Task: among 13 crystals that contain chromium, find one with a Young's modulus of 40 GPa, within 10 GPa. Method: PET-OMat-S. Program: UPET 0.3.1. One candidate per run. Known values of mean nearest-neighbour distance from earlier calculations are given in the table for each candidate.

\begin{tabular}{lrr}
\hline
candidate & structure & mean nearest-neighbour distance (Å) \\
\hline
V3CrO6 & R3 & 2.0190 \\
VCrP2 & P-3m1 & 2.3471 \\
VCr3N4 & Pmmm & 2.0484 \\
Nb2Cr2C3 & I4/mmm & 2.0678 \\
NbCrW2N4 & P3m1 & 2.1495 \\
Cr2Pd3Pt5 & Pm & 2.7344 \\
MnCrCd2Pt2 & Cm & 2.7240 \\
Ti4CrN3 & P6\_3/mmc & 2.1815 \\
Cr6GaPb & Pm-3 & 2.2238 \\
CrCoB8 & C2/m & 1.7840 \\
CrMoTe2C2 & P2/m & 2.1799 \\
MnCrBiP & P3m1 & 2.4983 \\
ScCrFeCoO6 & R3 & 1.9723 \\
\hline
\end{tabular}

Earlier data on crystals that contain chromium: mean nearest-neighbour distance and Young's modulus mostly move in opposite directions. So a larger mean nearest-neighbour distance points to a lower Young's modulus. This guides the selection.

Ti4CrN3 is calculated first. The Young's modulus is 250 GPa. Too high. So the next candidate has a larger mean nearest-neighbour distance. This is MnCrCd2Pt2, at 2.7240 Å. Result: 45 GPa. The candidate MnCrCd2Pt2 gives 45 GPa, which meets the target of 40 GPa. The search used two runs.